The question is what thickness of a film with (110) faces brings the band gap of AlP (zinc blende) to 1.537 eV, give or take 0.040 eV. It is settled by r2SCAN calculations in VASP. Runs are possible only at 5.8, 9.7, 13.5 and 17.4 Å.

The search begins at 13.5 Å, which gives 1.420 eV. This falls short, but a single run gives no direction. A second run, at 5.8 Å, gives 0.696 eV.

The last step went the wrong way. Next is 17.4 Å, on the other side, which gives 1.512 eV. This is close enough, and the search ends.

All runs described above, in the order they were made:

```
thickness (Å)  band gap (eV)
13.5                   1.420
5.8                    0.696
17.4                   1.512
```